For CdHg4Te5 (I-4m2), we look for the biaxial strain in the (001) plane that brings the density to 7.719 g/cm³, allowing a deviation of 0.010 g/cm³, and we do so by running Stillinger-Weber calculations in LAMMPS 22 Jul 2025. The only settings at which we can run the calculation are -3.6, -2.4, -1.2 and 0 %.

We begin at -2.4 %, where the calculation yields 7.794 g/cm³.
To correct a value that is too high, we use the fact that stretching a crystal usually lowers its density. It points to -1.2 % as the next setting, for which we find 7.715 g/cm³.
That falls within the tolerance, so no further runs are needed, and the search is complete after two runs.
By interpolation between the runs, we can place the exact value of 7.719 g/cm³ at roughly -1.26 %.